# Control of volume per atom in GaIn3Sb4 (Amm2) by share of Sb replaced by P

For GaIn3Sb4 (Amm2), the share of Sb replaced by P is sought at which the volume per atom equals 27.557 Å³ to within 0.500 Å³. Each run uses MACE-MPA-0 in MACE. The available settings are limited to 0, 25, 50, 75 and 100 %.

We start at 100 %, which gives 25.283 Å³. The value from the first run, at the end of the range, is too low. The search therefore continues on the one remaining side with 50 %, which yields 29.694 Å³. A linear estimate from the last two runs places the target near 74 %. The closest setting that can be run is 75 %, and it gives 27.247 Å³. With this result inside the tolerance, the search is complete after three runs.